Among 12 crystals that contain zinc, a volume per atom of 16.67 Å³ (tolerance 0.80 Å³) is sought. Each candidate is calculated in turn with PBE using VASP 6.6.1. The table below lists the mean atomic mass already known for each candidate.

| candidate | structure | mean atomic mass (u) |
|---|---|---|
| TiZnPt2 | Heusler | 126 |
| MgZn3O4 | Cm | 36 |
| Zn3BiAs | Cmme | 96 |
| LaZnAgAs2 | P3m1 | 92 |
| MgZnCd8Se10 | Pm | 89 |
| SrZn2Al2Co | Pmma | 55 |
| Mg2Zn3Te5 | R3m | 88 |
| ZnSnTe2 | P6_3mc | 110 |
| MgZnMo2O8 | P2 | 34 |
| MgZn3O4 | Pm-3m | 36 |
| Li3MnZn2Ge2 | P-3m1 | 44 |
| ZnCd2Se3 | P3m1 | 88 |

The choice follows a trend seen in earlier results for crystals that contain zinc: where the mean atomic mass is higher, the volume per atom is mostly larger.

Run 1 is MgZn3O4 (Pm-3m). Its volume per atom is 10.07 Å³.

Since the value is below the target, a candidate with a higher mean atomic mass follows: Li3MnZn2Ge2, at 44 u. Result: 16.12 Å³.

This is the crystal sought, and the search ends.